The goal is to find which of 11 crystals of space group Pm-3m has a lattice thermal conductivity at 300 K of 2.56 W/(m K), within 0.60 W/(m K). The lattice thermal conductivity at 300 K is calculated with PBEsol in Quantum ESPRESSO, one candidate at a time. Each candidate has a known mean atomic mass. These values are given below.

```
candidate  mean atomic mass (u)
SrCa3S4                    42.0
Mg3ZnO4                    25.3
CaMg3O4                    22.1
Sr3SbN                     79.7
Mg3NF3                     20.6
Sr3CaS4                    53.9
Ca3SbN                     51.2
Na3TeF                     43.1
MgZn3O4                    35.6
Ca3BiN                     68.6
Li8Se3S                    27.0
```

Among crystals of space group Pm-3m, a higher mean atomic mass mostly goes with a lower lattice thermal conductivity at 300 K. This is known from earlier results. It helps us choose the next candidate.

For the first run, I chose CaMg3O4. Its calculated lattice thermal conductivity at 300 K is 13.89 W/(m K).

Since the value is too high, the search moves to a higher mean atomic mass. The next candidate is Sr3CaS4, with 53.9 u. It gives 9.19 W/(m K).

This is too high. The next choice is Sr3SbN, which has a higher mean atomic mass of 79.7 u. Its result is 2.51 W/(m K).

This crystal meets the target. No further candidates need to be checked.